Using VASP at the HSE06 level, we calculate the volume per atom of 11 crystals of the CsCl type one at a time until a value of 38.3 Å³, within 0.6 Å³, is found.

The mean atomic mass, already known for every candidate, is listed below.

<table>
<tr><th>candidate</th><th>mean atomic mass (u)</th></tr>
<tr><td>HfGe</td><td>125.56</td></tr>
<tr><td>PbS</td><td>119.63</td></tr>
<tr><td>SnSe</td><td>98.84</td></tr>
<tr><td>SiO</td><td>22.04</td></tr>
<tr><td>BAs</td><td>42.87</td></tr>
<tr><td>TiAl</td><td>37.42</td></tr>
<tr><td>BaTe</td><td>132.47</td></tr>
<tr><td>CuI</td><td>95.22</td></tr>
<tr><td>CdSe</td><td>95.69</td></tr>
<tr><td>TiSe</td><td>63.42</td></tr>
<tr><td>HfN</td><td>96.25</td></tr>
</table>

Among crystals of the CsCl type, previous calculations show that a higher mean atomic mass generally accompanies a larger volume per atom. The selection is informed by this correlation. The initial calculation, for HfGe, returns a volume per atom of 18.8 Å³. Since the result lies below the target, the next candidate should have a higher mean atomic mass. The choice is BaTe (132.47 u), giving 38.2 Å³. The result agrees with 38.3 Å³ within the tolerance, so this crystal is the one sought.